Using VASP 6.6.1 with PBE, we search for the strain along [11-20] under uniaxial stress giving LuY2Ni3Sb3 (P3m1) a uniaxial stress of 1.3 GPa, within 0.3 GPa. The available settings are -2, -1, +1 and +2 %, and runs are limited to these.

A first run at -2 % returns -2.8 GPa. The value so far is too low. Since more stretching needs more tensile stress, the next run uses +1 %, which gives 1.3 GPa. This lies within the tolerance of the target, so the search ends after two runs.